**Search over pressure for a target minimum direct gap of Al4SbAsP2 (Pmm2)**

Runs with HSEsol in VASP 6.6.1 were carried out on Al4SbAsP2 (Pmm2) to find the pressure that gives a minimum direct gap of 1.30 eV, within 0.01 eV. Before the values were calculated, the structures were relaxed with PBEsol. Only the settings 0, 2, 4 and 8 GPa are available for the runs.

A first run was made at 0 GPa, giving 1.35 eV.

The first run was made at an end of the available range, and the value obtained was too high. Only settings on one side therefore remain, and 4 GPa is used next. A value of 1.25 eV is obtained.

A straight line through the last two runs reaches the target at about 2.0 GPa. The nearest available setting, 2 GPa, was run next and gave 1.30 eV.

A value of 1.30 eV, obtained at 2 GPa, meets the target of 1.30 eV, so no further runs were needed after three runs.

All completed runs are given in the following table, listed in the order in which they were made.

| pressure (GPa) | minimum direct gap (eV) |
|---|---|
| 0 | 1.35 |
| 4 | 1.25 |
| 2 | 1.30 |